Calculations with MACE-MPA-0 in MACE are used to find at which pressure the lattice parameter a of AlNi (CsCl type) comes to 2.8755 Å, within 0.0020 Å. Runs could be performed at 0, 1.5, 3 and 6 GPa and at no other settings.

The first run, at 0 GPa, gives 2.8847 Å. Here the value was too high, and pressure usually shortens the lattice parameters. The next setting chosen on that basis was 3 GPa, giving 2.8685 Å. On a straight line through the two latest results, the target falls at about 1.7 GPa, and the run at 1.5 GPa, the nearest available setting, gives 2.8764 Å. Since this is within the tolerance of the target value, the search was complete after three runs.